The question is which of 12 crystals of space group R-3m has a band gap of 1.164 eV, within 0.080 eV. The band gap is calculated with LDA (VWN) in FLEUR, one candidate at a time. The underlying structures are those obtained from an earlier relaxation with PBEsol. The following table lists the candidates with their previously known mean atomic masses.

| candidate | mean atomic mass (u) |
|---|---|
| LaMg2Ni9 | 59.65 |
| ZrRuN2 | 55.08 |
| Zr2CO | 52.61 |
| AlCuO2 | 30.63 |
| CsBiS2 | 101.50 |
| FeNi | 57.27 |
| Al4InN5 | 29.28 |
| InCuO2 | 52.59 |
| AgBiTe2 | 143.01 |
| InAlN2 | 42.45 |
| GaCuO2 | 41.32 |
| Li4InAgGe2 | 49.46 |

For crystals of space group R-3m, earlier calculations indicate that the band gap is mostly smaller where the mean atomic mass is higher. The search made use of this. The search begins with Al4InN5, which gives 2.749 eV. The value being too high, the search turns to CsBiS2, which has a higher mean atomic mass (101.50 u). Its calculated value is 1.166 eV. Its result meets the target of 1.164 eV within the tolerance, which identifies it as the crystal sought.